Of 13 crystals that contain nitrogen, we looked for one with a band gap of 2.030 eV to within 0.080 eV, calculating the band gap with LDA (VWN) in FLEUR MaX-R8.1 for one candidate at a time. Before these calculations, the crystal structures were relaxed with PBEsol. Below is the mean atomic mass of each candidate, which was known before the search.

| candidate | structure | mean atomic mass (u) |
|---|---|---|
| LuScInN3 | I4mm | 62.8 |
| Ti2MoN3 | I4/mmm | 39.0 |
| YAl2GaN4 | P-42m | 33.6 |
| Ba3SrBr2N2 | Pm | 85.9 |
| Y2GaInN4 | R3m | 52.3 |
| Fe4N | Pm-3m | 47.5 |
| HfTaCN | R3m | 96.4 |
| ScAlN2 | P3m1 | 25.0 |
| Al2GaInN4 | P-42m | 36.8 |
| YSc2N3 | P-3m1 | 36.8 |
| InAlN2 | I-42d | 42.5 |
| InN | zinc blende | 64.4 |
| Zr2HfCN2 | P3m1 | 66.8 |

The choice was guided by earlier results for crystals that contain nitrogen: a higher mean atomic mass mostly went with a smaller band gap. First, InAlN2 was calculated and gave 1.412 eV. The result was below the target, so YAl2GaN4 came next, at a lower mean atomic mass of 33.6 u. It gave 1.865 eV. Following a straight line through the last two points to a mean atomic mass of about 30.4 u, we chose ScAlN2 (25.0 u). The result was 3.174 eV. The search closed after three runs without a result. Judged by the values obtained and the rule guiding the search, the mean atomic mass sought lay between 25.0 u and 33.6 u. None of the candidates not yet computed fell within those limits. The closest value was 1.865 eV, for YAl2GaN4.